The lattice parameter a of SrIBr (P4/nmm) should come to 5.4490 Å, within 0.0050 Å. Calculations in CP2K with PBE+D3 show at which pressure this happens. Runs are possible only at 0, 0.5, 1 and 1.5 GPa.

We start at 1 GPa and get 5.4168 Å. With the value too low, the search turns to 0 GPa, because pressure usually shortens the lattice parameters. The run gives 5.4805 Å. The last two runs, joined by a straight line, point to about 0.49 GPa. The next run, at 0.5 GPa, the nearest available setting, gives 5.4473 Å. The value falls within the tolerance. No further run is needed.